### Search for the biaxial strain in the (010) plane that gives Mg2Zn2CdTe5 (Imm2) a target density

At which biaxial strain in the (010) plane does Mg2Zn2CdTe5 (Imm2) have a density of 4.925 g/cm³? A deviation of up to 0.009 g/cm³ is accepted. The search uses r2SCAN calculations run in the unnamed plane-wave code. Calculations can be performed at -1.5, -0.75, 0, +0.75 and +1.5 % and at no other setting.

A first run at 0 % gives 4.840 g/cm³.

The last result was too low. It follows from physics that stretching a crystal usually lowers its density. The search accordingly proceeds to −1.5 %. The run gives 4.926 g/cm³. This value is within the tolerance around the target of 4.925 g/cm³. The search is complete after two runs.